Sought: a crystal among 11 crystals of space group P4/mmm that contain aluminium whose bulk modulus is 152 GPa, within 6 GPa. The bulk modulus is obtained with r2SCAN in the unnamed code, for one candidate at a time.

The formation energy of each candidate, known from earlier calculations, is listed in the following table.

```
candidate  formation energy (eV/atom)
LaYAl2O6                        -3.57
TaAl5CuW                        -0.19
AlCo2Mo                         -0.19
TaAl2Rh                         -0.51
GaAlAs2                         -0.15
Ta3Al5                          -0.28
GaAlSb2                          0.05
Ti2AlCu                         -0.25
Al2RhMo                         -0.54
GaAlP2                          -0.19
GaAlN2                          -0.78
```

Among crystals of space group P4/mmm that contain aluminium, a higher formation energy has mostly been found together with a lower bulk modulus in earlier results, and the selection was guided accordingly. GaAlP2 is calculated first. A bulk modulus of 104 GPa is obtained. The last value lies below the target. Moving to a lower formation energy, GaAlN2 (-0.78 eV/atom) is calculated, and 261 GPa is obtained. A straight line through the last two results puts the target at a formation energy of about -0.37 eV/atom. Of the remaining candidates, Ta3Al5 comes closest (-0.28 eV/atom), and it gives 152 GPa. The target of 152 GPa is matched within the tolerance by this crystal, and the search was closed after three runs.